I wanted one of 8 crystals of space group Amm2 that contain tin with a density of states near the Fermi level of 0.29 states/eV per atom, within 0.01 states/eV per atom. The candidates were calculated one by one with PW91 in FLEUR MaX-R8.1. The crystal structures were relaxed beforehand with a different method, PBEsol. Here are the candidates with their known mean atomic mass:

| candidate | mean atomic mass (u) |
|---|---|
| Mg6SnAs | 42 |
| AgAu2Sn | 155 |
| Ag5AuSn2 | 122 |
| Cu5AuSn2 | 94 |
| NiCu3Ag2Sn2 | 88 |
| AuPd5Sn2 | 121 |
| NiCu2Sn | 76 |
| Ni5AuSn2 | 91 |

Earlier results for crystals of space group Amm2 that contain tin show that a higher mean atomic mass mostly goes with a lower density of states near the Fermi level, so that's a useful guide for picking the next candidate. I started with Ni5AuSn2, which gives 0.59 states/eV per atom. Since the result is above the target, I picked a crystal with a higher mean atomic mass, AgAu2Sn with 155 u, and got 0.29 states/eV per atom. It's within the tolerance, so this is the one. Total: two runs.